I looked for the pressure at which the volume per atom of ScAlO3 (R3c) hits 9.153 Å³ (tolerance 0.010 Å³), using LDA in CP2K. Runs are only available at 0, 2, 4 and 6 GPa.

I started at 4 GPa and got 9.240 Å³.

Pressure lowers the volume per atom. With the current value too high, that points to 6 GPa, and the run there gives 9.148 Å³.

That is close enough, so the search stops after two runs.

For exactly 9.153 Å³, interpolation gives about 5.89 GPa.